The aim is to find, among 10 crystals of space group Pmn2_1 that contain phosphorus, one with a Debye temperature of 456 K, to within 10 K. Candidates are calculated one after another with PET-OMat-S, using UPET. The table below collects the volume per atom for every candidate, as found in earlier calculations.

| candidate | volume per atom (Å³) |
|---|---|
| Al2AsP | 22.1 |
| Ga2AsP | 22.3 |
| K2Na2PCl | 29.7 |
| Ta2NbCrP4 | 15.2 |
| IrGeP | 16.3 |
| AlGaPN | 15.7 |
| Ag2As2PBr | 25.9 |
| GaBPN | 11.9 |
| In2AsP | 28.0 |
| ScAlAsP | 23.0 |

Among crystals of space group Pmn2_1 that contain phosphorus, a larger volume per atom has mostly gone with a lower Debye temperature in earlier results. The search uses this to pick candidates. We start with GaBPN. Its Debye temperature comes out as 744 K. Too high, so a larger volume per atom is wanted next. Al2AsP, with 22.1 Å³, gives 449 K. This crystal is the one that was looked for, so the search stops here.